This page tracks a search: what biaxial strain in the (111) plane brings the volume per atom of SiSn (zinc blende) to 28.68 Å³, to within 0.05 Å³? The calculations use PET-OMat-S in UPET 0.3.1. Only -0.75, 0, +0.75 and +1.5 % are available as settings for the runs.

Starting at 0 %, we obtain 27.98 Å³. So far the result is too low. We know that stretching a crystal usually gives it more volume, so the next run uses +1.5 % and gives 28.66 Å³. This lies within the tolerance, so the search stops here after two runs.